# The volume per atom of In4TeSeS2 (P3m1) as a function of biaxial strain in the (0001) plane

For In4TeSeS2 (P3m1), the biaxial strain in the (0001) plane is sought at which the volume per atom equals 29.451 Å³ within a tolerance of 0.070 Å³. The volume per atom is calculated with PBE+D3(BJ) using VASP. Calculations are available only at 0, +1, +2 and +3 %.

The search begins at +1 %, where the result is 29.603 Å³. Because stretching a crystal usually gives it more volume, a value that is too high points to 0 % as the next setting. This run gives 29.246 Å³. The target of 29.451 Å³ lies between the results for 0 % and +1 %, which are neighbouring settings, but neither result is within the tolerance. The closer of the two is +1 %, with 29.603 Å³. Linear interpolation between the two results reaches the target at about +0.6 %.